For 12 crystals of four elements, the task is to find one whose effective hole mass equals 1.659 mₑ within 0.060 mₑ, by calculating the effective hole mass of single candidates in the unnamed code with PBE. For each candidate, the minimum direct gap has been obtained in earlier calculations. These values are listed here.

```
candidate	structure	minimum direct gap (eV)
AlGaAg2S4	I-4	1.39
Ga5InAs3P3	P31m	0.36
AlGaAg2Te4	I-4	0.57
AlGa4In3N8	Pm	0.63
ZrHf2GeO8	R3m	2.26
ScAlGa2N4	P-42m	2.74
Cs2RbGe3I9	P-3m1	0.62
Mg2ZnCdTe4	Pm	1.40
ZrTiZn2O6	C2/m	2.52
LuAgSeS	I4_1md	1.59
BaZrAg2Te4	Cmm2	1.54
Si4GePbN8	Pm	1.56
```

In earlier results for crystals of four elements, the minimum direct gap and the effective hole mass mostly rise together: a larger minimum direct gap goes with a larger effective hole mass. This trend is used in selecting the next candidate.

Starting with ZrHf2GeO8, a value of 1.007 mₑ was obtained. As the last result is too low, ScAlGa2N4, with a larger minimum direct gap (2.74 eV), was calculated next and gave 1.681 mₑ. The value falls within the tolerance, so the search was stopped at this crystal.